What we want is the strain along [001] under uniaxial stress at which Sr2Cu3Br2O4 (I4/mmm) has a transverse strain of 0.045 %, give or take 0.010 %. To find it, we run PBEsol calculations in VASP 6.6.1. Our options for the calculation are -1, -0.5, +0.5 and +1 %. Any answer has to be one of these.

At +1 %, the first calculation comes out at -0.093 %.

With the value too low, and given that a crystal that is stretched in one direction usually shrinks across it, the next setting to try is -0.5 %. It gives 0.050 %.

This one meets the target, since -0.5 % gives 0.050 %, and we needed two runs to get there.